For ZrRu (CsCl type), the density depends on the share of Zr replaced by Al. The search seeks a density of 9.433 g/cm³, within 0.070 g/cm³. The calculations use VASP with PBEsol. Calculations are available only at 0, 33.3, 66.7 and 100 %.

The search starts at 100 %. This gives 8.066 g/cm³. A result that is too low at an extreme setting leaves settings on one side only. The search therefore continued with 66.7 %. This run gave 8.583 g/cm³. The last two runs define a straight line. It meets the target at about 12 %. The next run is at 0 %, the nearest setting. The result is 9.455 g/cm³. The value is within the tolerance of the target, so the search stopped.